### A wanted band gap for Zn6Cd2Te2SeS5 (Cmm2) by adjusting the biaxial strain in the (001) plane

Sought: the biaxial strain in the (001) plane that brings the band gap of Zn6Cd2Te2SeS5 (Cmm2) to 0.90 eV, within 0.01 eV. Each run uses PBE in GPAW. The choice is limited to -1, 0, +1 and +2 %, since calculations are possible at these settings and at no others.

The search begins at 0 %, with a result of 0.84 eV. That lies below the target. To find the direction, a second run is made at +1 %, and it gives 0.87 eV. A straight line through the last two runs reaches the target at about +2.0 %. The nearest available setting, +2 %, gives 0.90 eV. This is within the tolerance. The search is complete after three runs.